Search among crystals that contain boron for a target density

We search 9 crystals that contain boron for a density of 7.49 g/cm³ within 0.20 g/cm³. The density of each candidate is calculated separately with r2SCAN in the unnamed code. Below, each candidate is listed with its known mean atomic mass.

| candidate | structure | mean atomic mass (u) |
|---|---|---|
| CaB2 | P6/mmm | 21 |
| BP | I-4m2 | 21 |
| B2BiSb | P-4m2 | 88 |
| BAs | zinc blende | 43 |
| B2BiAs | P-4m2 | 76 |
| B2BiP | P-4m2 | 65 |
| InBAs2 | P-4m2 | 69 |
| B2AsN | I-42d | 28 |
| BN | P3m1 | 12 |

For crystals that contain boron, earlier results link the mean atomic mass to the density. Those with a higher mean atomic mass mostly have a higher density. The search makes use of this trend.

The first candidate is BN, with a density of 3.45 g/cm³.

The value lies below the target. The next choice is InBAs2, with a higher mean atomic mass of 69 u. It gives 5.62 g/cm³.

Since the value is too low, B2BiSb is taken next for its higher mean atomic mass of 88 u. The result is 7.58 g/cm³.

This crystal is the one that was sought. Its value matches the target of 7.49 g/cm³ within the tolerance.